Objective: an effective electron mass of 0.378 mₑ ± 0.010 mₑ among 12 crystals of two elements. Method: r2SCAN in the unnamed code, one candidate per run.

Starting point: minimum direct gap per candidate, from earlier calculations.

```
candidate    structure  minimum direct gap (eV)
Si3N4            Fd-3m                    4.054
BSb        zinc blende                    2.851
Al2O3             C2/m                    5.856
In2O3             Pbca                    1.703
BN         zinc blende                    9.569
CuI        zinc blende                    1.669
ZnO           P4_2/mnm                    1.207
SiSe2           C222_1                    2.314
CuBr       zinc blende                    0.904
SiO2            P3_221                    6.885
ZnTe            P6_3mc                    1.793
CuCl       zinc blende                    0.970
```

Earlier results for crystals of two elements show that those with a larger minimum direct gap mostly have a larger effective electron mass. This guides the choice of candidates. The first candidate is ZnTe. Its effective electron mass comes out as 0.113 mₑ. The value falls short of the target. Next is Si3N4, which has a larger minimum direct gap (4.054 eV). Result: 0.383 mₑ. This crystal meets the target, and no further candidates need to be checked.